It is to be determined at which biaxial strain in the (110) plane the volume per atom of KNaTa2O6 (P4/mmm) reaches 13.256 Å³, within 0.040 Å³. This is answered by calculations with PBE in VASP. No setting other than -2.4, -1.2, 0, +1.2 and +2.4 % can be used in a run.

A first calculation at 0 % yields 12.839 Å³.

The value obtained so far is too low. Since stretching a crystal usually gives it more volume, the next run is made with +2.4 %, which gives 13.246 Å³. This result is accepted as within the tolerance, and the search is concluded.